**Determining the biaxial strain in the (001) plane that yields a target band gap in ZnAl2O4 (spinel)**

At which biaxial strain in the (001) plane does the band gap of ZnAl2O4 (spinel) come to 4.593 eV, within a tolerance of 0.020 eV? Calculations with r2SCAN, carried out in VASP, are used to answer this. Runs were possible at -2.4, -1.2, 0, +1.2 and +2.4 % only, and the discussion below is confined to these settings.

The search begins at −2.4 %, where the result is 4.929 eV. The value obtained at the extreme setting used first is too high. This leaves only the settings on one side to be examined, beginning with 0 %, for which the calculation gives 4.777 eV. Drawing a straight line through the two most recent results, the target would be met at approximately +2.9 %. The calculation is therefore made at +2.4 %, the nearest available setting, and gives 4.589 eV. This lies within the tolerance, and the search therefore ends after three runs.